The aim is to find the biaxial strain in the (010) plane that brings the mean nearest-neighbour distance of Ni3Au (Imm2) to 2.4933 Å, to within 0.0006 Å. Calculations use PBEsol in VASP. Any run has to use one of 0, +0.5, +1 and +1.5 %.

We start at 0 % and obtain 2.4818 Å. The value so far is too low. Since stretching a crystal usually moves its atoms apart, the next run uses +1 %, which gives 2.4895 Å. Drawing a straight line through the last two points puts the target near +1.49 %. We run the closest available setting, +1.5 %, and get 2.4934 Å. The target of 2.4933 Å is thus met within the tolerance after three runs.

All runs, in the sequence in which they were carried out, are collected here.

```
strain (%)	mean nearest-neighbour distance (Å)
0	2.4818
1	2.4895
1.5	2.4934
```